The search covers 11 crystals of space group Pm-3m and seeks a bulk modulus of 163 GPa, within 6 GPa, using PET-OMAD-S in UPET for one candidate after another. The table below lists the mean nearest-neighbour distance for each candidate, taken from earlier calculations.

| candidate | mean nearest-neighbour distance (Å) |
|---|---|
| CaPb3Te4 | 3.2080 |
| RbK3I4 | 3.5422 |
| K4H3Br | 3.0404 |
| Sc3InN4 | 2.2591 |
| Ca4SO3 | 2.5267 |
| NaLi3I4 | 3.0252 |
| CaPb3Se4 | 3.0294 |
| Ti3AlC | 2.2416 |
| CaPb3S4 | 2.9248 |
| Mg8Si3Sn | 2.7699 |
| SrPb3Se4 | 3.0650 |

For crystals of space group Pm-3m, earlier results link a larger mean nearest-neighbour distance to a lower bulk modulus in most cases. The choice of the next candidate follows this trend.

1. SrPb3Se4 comes first and gives 47 GPa.
2. Too low. A candidate with a smaller mean nearest-neighbour distance follows, namely Sc3InN4 at 2.2591 Å, and yields 198 GPa.
3. By a linear estimate, the target corresponds to a mean nearest-neighbour distance of about 2.4459 Å. Of the candidates left, Ca4SO3 with 2.5267 Å comes closest and returns 86 GPa.

The search ends without a match. The results so far and the rule that guides the search place the wanted crystal at a mean nearest-neighbour distance between 2.2591 Å and 2.5267 Å, but no untried candidate falls in that range. The closest result belongs to Sc3InN4, at 198 GPa.